# Screening crystals that contain beryllium for a target band gap

One of 13 crystals that contain beryllium is wanted whose band gap is 4.067 eV within 0.200 eV. The band gap comes from SCAN runs in GPAW, one crystal per run. The calculations use structures relaxed previously with PBE.

The table gives the known mean atomic mass of every candidate.

```
candidate    structure  mean atomic mass (u)
La2Be3P4         P-6m2                 47.64
BeTe          wurtzite                 68.31
BeSe          wurtzite                 43.99
Be3CdSe2S2        P3m1                 45.19
BeCdSeS           P3m1                 58.11
La2Be3As2P2       Amm2                 57.41
BeCd3Se2S2        P3m1                 71.04
Be3HgSeS3         P3m1                 50.35
Zn2BeHgS4         P3m1                 58.58
BeO           wurtzite                 12.51
La2Be3As4        P-6m2                 67.17
BeCdTeSe          P3m1                 82.00
BeS           wurtzite                 20.54
```

Guide for the choice: in earlier results for crystals that contain beryllium, the band gap was mostly smaller where the mean atomic mass was higher.

The calculation for La2Be3P4, the first candidate, yields 0.000 eV.

Below the target. Next is BeS, whose mean atomic mass is lower at 20.54 u, with a result of 4.117 eV.

This crystal is the one sought, and the search ends here.